### Screening of crystals of four elements for a target effective hole mass

Among 11 crystals of four elements, a crystal with an effective hole mass of 1.27 mₑ within 0.06 mₑ is sought. The effective hole mass is calculated for one candidate at a time, with PBE in GPAW. Before these calculations, the structures were relaxed with r2SCAN. Listed below is the minimum direct gap of every candidate, as known from earlier calculations.

| candidate | minimum direct gap (eV) |
|---|---|
| SnPbBr2F2 (P4mm) | 2.26 |
| Zn2Cd3HgTe6 (Cm) | 0.43 |
| Sr2ScTaO6 (P4/mmm) | 1.51 |
| Ba3SrHf2O8 (Amm2) | 3.70 |
| Ba2TiSnO6 (P4/mmm) | 2.90 |
| Ba2ZrTiO6 (P4/mmm) | 2.38 |
| Sr3HfPb2O9 (Cmmm) | 0.85 |
| Zn2Cd3HgSe6 (Cm) | 0.37 |
| LaLuAl2O6 (Pm) | 2.36 |
| MgBeCd2S4 (P3m1) | 1.73 |
| MgCd2HgS4 (P3m1) | 0.80 |

Among crystals of four elements, a larger minimum direct gap has mostly gone with a larger effective hole mass in earlier results. The choice of candidate is guided by this.

A value of 0.13 mₑ is calculated for the first candidate, Zn2Cd3HgTe6. As the last value lies below the target, Ba2ZrTiO6, with a larger minimum direct gap of 2.38 eV, follows. It yields 1.27 mₑ. This is the crystal that was looked for. The search is concluded after two runs.